# Search over pressure for a target lattice parameter a in AlGa2P3 (I-4m2)

Calculations with PBE in VASP 6.6.1 are used to find the pressure at which the lattice parameter a of AlGa2P3 (I-4m2) equals 3.8624 Å to within 0.0050 Å. Only 0, 2, 4 and 8 GPa are available as settings for the runs.

Run 1 at 4 GPa: 3.8359 Å. The result so far is too low, and pressure usually shortens the lattice parameters. On that basis the search continues with 0 GPa, which returns 3.8948 Å.

A straight line through the two latest points meets the target near 2.2 GPa, so 2 GPa is chosen. Result: 3.8638 Å. This is within tolerance of the target, and the search ends.